The task is to find the biaxial strain in the (100) plane that brings the volume per atom of Al2NiCu (P4/mmm) to 12.321 Å³, within 0.008 Å³. Calculations with PBEsol in VASP answer it. We restrict the search to -1, -0.5, 0, +0.5 and +1 %, since the setup allows runs at these settings only.

At -1 %, the first calculation yields 12.208 Å³. The result so far is too low. Since stretching a crystal usually gives it more volume, the search moves to -0.5 %, which gives 12.228 Å³. Still short of the target, we push further to +0.5 %, which gives 12.320 Å³. This is within the tolerance, so the search ends.